## Determination of the share of Ge replaced by Sn at which SiGe (zinc blende) attains a prescribed volume per atom

For SiGe (zinc blende), the share of Ge replaced by Sn is sought at which the volume per atom amounts to 27.3 Å³, with a tolerance of 0.2 Å³. Calculations with GFN1-xTB in tblite serve to find it. The settings open to calculation are restricted to 0, 25, 50 and 100 %.

A first calculation is made at 25 %, giving 24.0 Å³. This value is too low. Since a single run does not show in which direction to proceed, a second run is made at 100 %. It gives 27.4 Å³. This is within the tolerance, and the search ends. By interpolation between the calculated points, exactly 27.3 Å³ would be obtained at about 97.8 %.